## Screening of crystals of the CdI2 type for a given density of states near the Fermi level

Task: find which of 9 crystals of the CdI2 type has a density of states near the Fermi level of 0.530 states/eV per atom, within 0.020 states/eV per atom. The density of states near the Fermi level is calculated for one candidate at a time with LDA in the unnamed code.

For each candidate, the volume per atom from earlier calculations is as follows.

\begin{tabular}{lr}
\hline
candidate & volume per atom (Å³) \\
\hline
Nb2W & 16.4 \\
Ta2W & 16.5 \\
Co2W & 11.7 \\
RhTe2 & 22.9 \\
PtTe2 & 23.7 \\
WMo2 & 15.2 \\
VTe2 & 22.8 \\
HfTe2 & 27.6 \\
PtSe2 & 19.3 \\
\hline
\end{tabular}

Guiding rule, from earlier results for crystals of the CdI2 type: the volume per atom and the density of states near the Fermi level mostly move in opposite directions, so a larger volume per atom points to a lower density of states near the Fermi level. Run 1: Co2W, 1.321 states/eV per atom. Above target. The next candidate, PtTe2, has a larger volume per atom of 23.7 Å³ and returns 0.413 states/eV per atom. By a linear estimate the target corresponds to a volume per atom of about 22.2 Å³. The nearest remaining candidate, VTe2 (22.8 Å³), gives 0.820 states/eV per atom. The result is too high. RhTe2, with a larger volume per atom (22.9 Å³), follows and gives 0.522 states/eV per atom. That matches the target of 0.530 states/eV per atom, so this crystal is the one sought. The search is complete after four runs.